For Cd2Pb8Te5S5 (Cm), the question is which strain along [100] under uniaxial stress brings the transverse strain to 0.14 %, within 0.03 %. This is answered by calculations with PBE in VASP 6.6.1. Runs are limited to -2, -1, +1 and +2 %, and no intermediate settings are available.

At -2 %, the starting point, the result is 0.32 %. So far the value is too high. It is known that a crystal that is stretched in one direction usually shrinks across it. The search therefore moves to -1 %, which gives 0.14 %. This lies within the tolerance, and the search is complete after two runs in total.